Target for this search: a band gap of 5.598 eV for Si3GeO8 (C2/m), within 0.040 eV, set by choosing the biaxial strain in the (100) plane. The runs are done with HSE06@PBE in GPAW 26.7.0. Relaxation of the structures had been done with PBEsol before this step. For now, the runs are limited to the settings -1, 0, +1 and +2 %.

The first run, at −1 %, gives 6.133 eV.
Starting from an end setting gave a result that is too high. The search therefore proceeds in the one direction left open, to +1 %, where the result is 5.711 eV.
The linear estimate through the last two points is about +1.5 %. At +2 %, the nearest setting available, the result is 5.508 eV.
At this point the search stops with no setting inside the tolerance. For the neighbours +1 % and +2 % the results enclose 5.598 eV, and the nearer one is +2 %, with 5.508 eV. Drawing a straight line between the two results gives about +1.6 % for the target.